Calculations with PBE in Quantum ESPRESSO, made for one candidate at a time, are to find which of 14 films that contain indium has a surface energy of 2.6 J/m², within 0.1 J/m². The table below lists the mean nearest-neighbour distance of each candidate, taken from calculations made earlier.

```
candidate          crystal structure    film  mean nearest-neighbour distance (Å)
InSb(010)                       Pmmn  15.2 Å                               2.9747
InBi(110)                zinc blende  14.5 Å                               2.9540
YScInN3(11-20)                  P3m1   6.7 Å                               2.1476
ScInN2(11-20)                   R-3m   6.6 Å                               2.1298
YSc2In2N5(110)                  I4mm   9.4 Å                               2.2429
LiInO(110)                    P4/mmm   8.6 Å                               2.1147
Sc2InN3(10-10)                 P-3m1   8.4 Å                               2.0949
In2Ir(010)                      Fddd  10.0 Å                               2.7161
InAs(10-10)                 wurtzite  11.3 Å                               2.6454
Ga4InAs2P3(11-20)                R3m   6.0 Å                               2.4173
AlGa2In2P5(11-20)                R3m   6.0 Å                               2.4158
Sc4InN5(001)                    I4/m   4.5 Å                               2.1651
In2SeS(100)                   Pmn2_1   4.1 Å                               2.5565
KIn4(100)                     I4/mmm   9.9 Å                               3.1521
```

The choice of candidates rests on earlier results for films that contain indium: in these, a larger mean nearest-neighbour distance usually comes with a lower surface energy.

The calculation for the first candidate, YSc2In2N5(110), yields 0.8 J/m².

To raise the value, a crystal with a smaller mean nearest-neighbour distance is needed. Sc2InN3(10-10), with 2.0949 Å, gives 2.6 J/m².

The result agrees with 2.6 J/m² within the tolerance, which identifies this crystal as the one sought.